Among crystals of space group P-43m: which crystal has the Debye temperature we need

Our candidates are 9 crystals of space group P-43m. The goal is a Debye temperature of 498 K, within 20 K. Each calculation uses PBEsol in VASP and covers one crystal. The table below lists the mean nearest-neighbour distance for every candidate, taken from earlier calculations.

```
candidate    mean nearest-neighbour distance (Å)
Si4Ge3C                                    2.143
Hf4Ni4Ge3Sn                                2.518
SiSn3C4                                    2.018
TiSi3C4                                    1.914
Be3HgS4                                    2.185
BeCd3Te4                                   2.596
B4SbP3                                     2.016
Na3CaBiSe4                                 2.836
Sn5C3                                      2.321
```

To choose, we use what earlier results show for crystals of space group P-43m. Those with a larger mean nearest-neighbour distance mostly have a lower Debye temperature.

First up is Sn5C3, with a Debye temperature of 284 K. The result is too low. We move to a smaller mean nearest-neighbour distance and take SiSn3C4 (2.018 Å). It gives 548 K. That is too high. So next we pick a crystal with a larger mean nearest-neighbour distance: Si4Ge3C, at 2.143 Å. It gives 511 K. So the search ends here, after three runs. This is the crystal we wanted.